The question to be answered is at which strain along [0001] under uniaxial stress the uniaxial stress of Cd2SeS (P3m1) reaches −0.5 GPa, within 0.1 GPa. It is answered by calculations with PET-OMAD-S in UPET. Calculations can be carried out at the following settings only: -1.5, -0.75, +0.75 and +1.5 %.

First, the calculation is carried out at +0.75 %. The result is 0.4 GPa.

The next setting is fixed by the observation that more stretching needs more tensile stress. As the present value is too high, the run is made at −0.75 %. It gives −0.5 GPa.

The result agrees with the target within the tolerance, so the search is stopped after two runs.